To find a minimum direct gap of 7.0 eV within 0.1 eV among 13 crystals that contain potassium, we calculated the candidates one at a time with LDA in SIESTA 5.4.2. All geometries were relaxed with PBEsol first, and the values here were calculated on those. The table below gives the known mean atomic mass of each candidate.

\begin{tabular}{lrr}
\hline
candidate & structure & mean atomic mass (u) \\
\hline
K2TaNbO6 & Pm & 44.8 \\
K2TaNbO6 & R3m & 44.8 \\
KScZr2O6 & Amm2 & 36.2 \\
K3TaNb2O9 & Cmmm & 41.9 \\
K2GaAgF6 & Fm-3m & 37.0 \\
KNaTa2O6 & Amm2 & 52.0 \\
K2TaSbO6 & P4/mmm & 47.7 \\
K2TeI3Cl3 & R3m & 77.0 \\
K2PtH4 & I4/mmm & 39.6 \\
K3Ca2Cl7 & I4/mmm & 37.1 \\
KInP2S7 & C2 & 40.0 \\
KLiTaNbS6 & R3 & 51.2 \\
CsKSiF6 & F-43m & 34.9 \\
\hline
\end{tabular}

Earlier results for crystals that contain potassium show that those with a higher mean atomic mass mostly have a smaller minimum direct gap. This helps decide which candidate to try next.

The first candidate is K3TaNb2O9, with a minimum direct gap of 1.9 eV.

Since that is too low, we pick CsKSiF6, whose mean atomic mass is lower at 34.9 u. Its result is 6.9 eV.

CsKSiF6 comes out at 6.9 eV, close enough to 7.0 eV. In all, the search needed two runs.